Calculations with PBE in VASP search 14 films with (11-20) faces for an ionisation energy of 4.86 eV, within 0.08 eV. One candidate is calculated at a time. For each candidate, the band gap was calculated earlier. These values appear below.

| candidate | crystal structure | film | band gap (eV) |
|---|---|---|---|
| GaBP2(11-20) | P3m1 | 7.1 Å | 0.9 |
| AlP(11-20) | wurtzite | 3.9 Å | 2.2 |
| LaAlO3(11-20) | R-3c | 10.8 Å | 3.8 |
| SiPbC2(11-20) | R3m | 3.4 Å | 0.6 |
| Al3As2P(11-20) | P3m1 | 10.0 Å | 0.9 |
| Mg3Bi2(11-20) | P-3m1 | 4.7 Å | 1.0 |
| LaTiTaO6(11-20) | P312 | 5.3 Å | 3.1 |
| KNaCl2(11-20) | R-3m | 10.6 Å | 4.3 |
| Zn2Hg3Te3Se2(11-20) | R3m | 4.5 Å | 1.5 |
| Li2ClF(11-20) | P3m1 | 10.7 Å | 5.6 |
| ScCuTe2(11-20) | P3m1 | 6.3 Å | 0.5 |
| Zn2BeHg2Te5(11-20) | R3m | 6.6 Å | 1.2 |
| LiMgH3(11-20) | R3c | 7.4 Å | 3.0 |
| Al5In2N7(11-20) | – | 11 Å, In at the surface | 1.3 |

In films with (11-20) faces, the band gap and the ionisation energy mostly rise together, as earlier results show. Those with a larger band gap thus tend to have a higher ionisation energy. This guided the search.

LaAlO3(11-20) is calculated first. Its ionisation energy comes out as 6.15 eV.

This lies above the target. A smaller band gap is needed. Al5In2N7(11-20) has 1.3 eV and gives 5.05 eV.

The value is too high. The search moves to a smaller band gap. GaBP2(11-20), with 0.9 eV, gives 5.17 eV.

Contrary to the rule of thumb, GaBP2(11-20) gives a result further from the target. The band gap does not account for everything. The search continues. With the value too high, the next choice is ScCuTe2(11-20), whose band gap of 0.5 eV is smaller. The calculation gives 4.88 eV.

This crystal is therefore the one sought.